To find a crystal with an effective electron mass of 0.512 mₑ, within 0.030 mₑ, among 13 crystals that contain aluminium, the candidates are calculated successively with mBJ in VASP. These calculations start from structures that had already been relaxed with PBEsol.

Previous calculations supply the following values of the band gap for the candidates.

```
candidate     structure  band gap (eV)
Al2GaInO6           R32          4.830
AlIn2Sb3             Cm          0.907
Al2GaSb3           Imm2          1.361
Mg2AlGa3O8         R-3m          5.663
Al2SbAs              Cm          1.271
LuAl3O6              R3          7.123
GaAlP2             P3m1          2.353
ScAl2GaO6          Imm2          4.588
Al7GaN8              Cm          4.959
TaAlO4             P2_1          4.305
YScAlN3            P3m1          1.254
AlBN2              P3m1          5.662
Al2Ga2Bi2Se9       Pbam          1.075
```

Earlier results for crystals that contain aluminium show that those with a larger band gap mostly have a larger effective electron mass, and this guides the choice of candidates.

The first calculation, for Al2GaInO6, gives an effective electron mass of 0.367 mₑ. The result lies below the target. A candidate with a larger band gap is therefore selected, namely AlBN2, at 5.662 eV, and its calculation yields 0.496 mₑ. This crystal thus satisfies the criterion, and the search ends here.